### Selecting a crystal from the crystals that contain nitrogen by its density

We sought which of 12 crystals that contain nitrogen has a density of 12.7 g/cm³, within 0.4 g/cm³, calculating the density one candidate at a time with PBE in the unnamed code.

The table below gives the known mean atomic mass for all candidates.

| candidate | structure | mean atomic mass (u) |
|---|---|---|
| Os3N | P6_3/mmc | 146.2 |
| ZrZn4N | P6/mmm | 61.1 |
| Si8N | P4/mmm | 26.5 |
| Al3RuN | Pmma | 39.2 |
| Mg3ZrN2 | I4/mmm | 32.0 |
| Ge2N | P6/mmm | 53.1 |
| Si3N2 | Cmc2_1 | 22.5 |
| Y2TaN3 | P4/mmm | 66.8 |
| AlIn2N3 | P1 | 49.8 |
| CaSc2N2 | P-3m1 | 31.6 |
| Zn3GeN | Pm-3m | 56.6 |
| ZnSn2N2 | P-3m1 | 66.2 |

Among crystals that contain nitrogen, a higher mean atomic mass has mostly gone with a higher density in earlier results, and the choice of candidates is guided by this.

Calculated first, Si3N2 has a density of 2.7 g/cm³. Being too low, this led us to a candidate with a higher mean atomic mass, namely Y2TaN3 (66.8 u), for which the calculation gives 5.2 g/cm³. Since the result falls short of the target, we moved to a higher mean atomic mass and calculated Os3N (146.2 u), obtaining 18.1 g/cm³. The search therefore concludes without finding a suitable crystal. According to the guiding rule and the values obtained so far, the mean atomic mass of the wanted crystal should lie between 66.8 u and 146.2 u, but every untried candidate lies outside this window. The nearest value, 18.1 g/cm³, was found for Os3N.